# Band gap of Al2O3 (R-3) as a function of biaxial strain in the (0001) plane, and where it meets the target

The task was to find, by calculation with PBE in VASP, the biaxial strain in the (0001) plane at which Al2O3 (R-3) has a band gap of 5.566 eV within 0.030 eV. These values were computed on structures that had already been relaxed with PBEsol. Keep in mind that we can run it at -0.8, 0, +0.8 and +1.6 %, and at no other setting.

The first setting tried was 0 %, and it gave 5.788 eV. This is above the target, but a single run doesn't show which way to move. A second run at +1.6 % gave 5.352 eV. A linear estimate from the last two runs gives about +0.81 %. The next run was therefore at +0.8 %, the nearest available setting, with a result of 5.577 eV. That meets the target within the tolerance, so there was no need to go further. In all, the search used three runs.

The runs described so far are listed below in the order they were made.

| strain (%) | band gap (eV) |
|---|---|
| 0 | 5.788 |
| 1.6 | 5.352 |
| 0.8 | 5.577 |